From 12 crystals that contain manganese, a crystal is to be identified whose mean nearest-neighbour distance is 2.45 Å, within 0.03 Å. The mean nearest-neighbour distance is obtained one candidate at a time from MACE-MPA-0 calculations in MACE 0.3.16.

The following table gives the mean atomic mass of all candidates, as known beforehand.

```
candidate           mean atomic mass (u)
Mn3Al2Re (Amm2)                       67
K2MnS2 (Ibam)                         39
MnFe3 (P2/m)                          56
MnAl2FeSn2 (P-4m2)                    67
Mn6InGeC2 (P4/mmm)                    54
SrMn2O4 (Fddd)                        37
Mn2SbCl (P-6m2)                       67
MnMoB2 (I-4m2)                        43
MnNiAuGe (F-43m)                      96
MnFe2Pd3 (Pmmm)                       81
MnFe3Ni8 (C2/m)                       58
Mn2Au (I4/mmm)                       102
```

Since earlier results for crystals that contain manganese show that a higher mean atomic mass mostly accompanies a larger mean nearest-neighbour distance, this relation serves as a guide in choosing among the candidates.

1. For SrMn2O4, the first candidate, the calculation gives 2.02 Å.
2. To raise the result, the search moves to a higher mean atomic mass: Mn3Al2Re, with 67 u, gives 2.45 Å.

This crystal therefore satisfies the condition, and the search ends after two runs.